# The biaxial strain in the (001) plane needed for a target volume per atom in NaMgF3 (Pnma)

For NaMgF3 (Pnma) we search for the biaxial strain in the (001) plane that gives a volume per atom of 11.42 Å³ within 0.02 Å³. Each run is an r2SCAN calculation in the unnamed plane-wave code. Runs are possible only at 0, +0.75, +1.5 and +2.25 %.

At 0 % the result is 11.11 Å³. The current result is too low. It helps to recall that stretching a crystal usually gives it more volume. Following that, we moved to +0.75 %, with a result of 11.21 Å³.

A linear estimate from the last two runs points to about +2.32 %. We run at the closest available setting, +2.25 %, and get 11.42 Å³. That is close enough to 11.42 Å³ to count, so the search ends after three runs.